For YIn3 (Cu3Au type), the biaxial strain in the (001) plane is varied until the volume per atom lies within 0.030 Å³ of 23.233 Å³. The volume per atom at each setting is calculated with LDA in VASP 6.6.1. Runs are available only at 0, +0.5, +1 and +1.5 %.

A first calculation at +1 % yields 23.326 Å³. The result so far is too high. Since stretching a crystal usually gives it more volume, the next run uses 0 %, which gives 23.007 Å³. A linear estimate from the last two runs puts the target near +0.71 %. The closest setting available is +0.5 %, and it yields 23.167 Å³. No setting meets the target. The neighbours +0.5 % and +1 % bracket 23.233 Å³ without either falling within the tolerance. +0.5 % comes closest, at 23.167 Å³, and linear interpolation places the target near +0.71 %.